### Finding the shear strain between [11-20] and [0001] that gives InAlSb2 (P3m1) a target minimum direct gap

I searched for the shear strain between [11-20] and [0001] that gives InAlSb2 (P3m1) a minimum direct gap of 0.738 eV, accepting a deviation of 0.020 eV. All runs used G0W0@LDA with ABINIT. Before these calculations, the structures were relaxed with a different method, PBEsol. Runs are possible at 0, +1.8, +3.6 and +5.4 % and at no other settings.

At 0 %, the calculation gives 0.863 eV. An extreme setting was used first, and the value it produced is too high. The remaining options are all on one side, so the next run is at +3.6 %, with the result 0.795 eV. A straight line through the last two runs reaches the target at about +6.6 %. The nearest available setting is +5.4 %, which gave 0.696 eV. This concludes the search without success. The results for +3.6 % and +5.4 % lie on either side of the target of 0.738 eV, and no setting exists between them, but both miss the tolerance. Closest is +5.4 %, which gives 0.696 eV. Linear interpolation puts the target at approximately +4.6 %.

For reference, the table below lists all runs described above, in the order in which they were made.

| strain (%) | minimum direct gap (eV) |
|---|---|
| 0 | 0.863 |
| 3.6 | 0.795 |
| 5.4 | 0.696 |